Among 13 crystals that contain niobium, one with a formation energy of -1.31 eV/atom, within 0.10 eV/atom, is to be found. Candidates are calculated one by one with MACE-MPA-0 in MACE 0.3.16. Earlier calculations give the mean nearest-neighbour distance of each candidate, listed in the table below.

```json
[
  {"candidate": "Nb2MnB2", "structure": "P4/mbm", "mean nearest-neighbour distance (Å)": 2.1627},
  {"candidate": "Nb3Co3Ru5Mo", "structure": "Pmm2", "mean nearest-neighbour distance (Å)": 2.6646},
  {"candidate": "Sr2NbAlO6", "structure": "P4/mmm", "mean nearest-neighbour distance (Å)": 2.1076},
  {"candidate": "TiNbCo9W", "structure": "P4mm", "mean nearest-neighbour distance (Å)": 2.5382},
  {"candidate": "TaNb2Ru9", "structure": "P-3m1", "mean nearest-neighbour distance (Å)": 2.7683},
  {"candidate": "NbAlMo2", "structure": "Heusler", "mean nearest-neighbour distance (Å)": 2.7638},
  {"candidate": "Lu2TaNbO8", "structure": "Immm", "mean nearest-neighbour distance (Å)": 2.0271},
  {"candidate": "Nb2As3P", "structure": "C2/m", "mean nearest-neighbour distance (Å)": 2.5849},
  {"candidate": "Ta3NbAs6P2", "structure": "Cm", "mean nearest-neighbour distance (Å)": 2.5876},
  {"candidate": "Sc2TaNbO8", "structure": "Pnc2", "mean nearest-neighbour distance (Å)": 1.9810},
  {"candidate": "NbAl5AgW2", "structure": "Fmm2", "mean nearest-neighbour distance (Å)": 2.6207},
  {"candidate": "NbSi4SnC4", "structure": "Imm2", "mean nearest-neighbour distance (Å)": 2.0249},
  {"candidate": "LiNbO3", "structure": "cubic perovskite", "mean nearest-neighbour distance (Å)": 2.1626}
]
```

We can be guided by a trend seen before in crystals that contain niobium: those with a larger mean nearest-neighbour distance mostly have a higher formation energy. Starting with Sc2TaNbO8, we find a formation energy of -3.21 eV/atom. This is too low, so we turn to a crystal with a larger mean nearest-neighbour distance: TiNbCo9W, with 2.5382 Å. It gives -0.17 eV/atom. Too high. We therefore choose LiNbO3, whose mean nearest-neighbour distance is smaller (2.1626 Å), and find -2.46 eV/atom. The result is below the target. The next candidate should have a larger mean nearest-neighbour distance, so we take Nb2MnB2 (2.1627 Å) and obtain -0.67 eV/atom. After four runs, the search ends without finding the crystal. The rule we followed and the values already computed point to a mean nearest-neighbour distance somewhere between 2.1626 Å and 2.1627 Å. None of the remaining candidates lies in that window. Of all the results, that of Nb2MnB2 came closest, at -0.67 eV/atom.